Screening crystals that contain phosphorus for a chosen minimum direct gap

Which of these 13 crystals that contain phosphorus has a minimum direct gap of 0.588 eV? We accept anything within 0.050 eV and check candidates one by one with LDA calculations in CP2K 2026.2. The geometry of each crystal comes from an earlier relaxation with r2SCAN.

The table below gives the mean atomic mass of each candidate, which we know in advance.

| candidate | mean atomic mass (u) |
|---|---|
| AlGa2In2P5 (R3m) | 55 |
| AlGa2InP4 (P3m1) | 51 |
| Al2Ga2As3P (P-4m2) | 56 |
| Al5SbAs3P (Cm) | 51 |
| ZnSiP2 (I-42d) | 39 |
| Al7As6P (R3m) | 48 |
| Al2InP3 (Imm2) | 44 |
| Al7GaP8 (Pm) | 32 |
| ZnP4 (P4_12_12) | 38 |
| Al6Sb3As2P (Cm) | 59 |
| Al5Sb3P2 (R3m) | 56 |
| Ga2InP3 (Cmc2_1) | 58 |
| GaAlP2 (P3m1) | 40 |

To choose the next candidate, we lean on earlier results for crystals that contain phosphorus, which show that those with a higher mean atomic mass mostly have a smaller minimum direct gap. The first candidate is Al5SbAs3P, which gives 0.881 eV. The result exceeds the target. The next choice, Al2Ga2As3P, has a higher mean atomic mass of 56 u and gives 1.069 eV. Al2Ga2As3P doesn't follow the rule of thumb, since its result lies further from the target. So there is more to it than the mean atomic mass. Since the value is too high, I move to Al6Sb3As2P, whose mean atomic mass is higher at 59 u. The result is 0.566 eV. This is the one, so we stop the search here.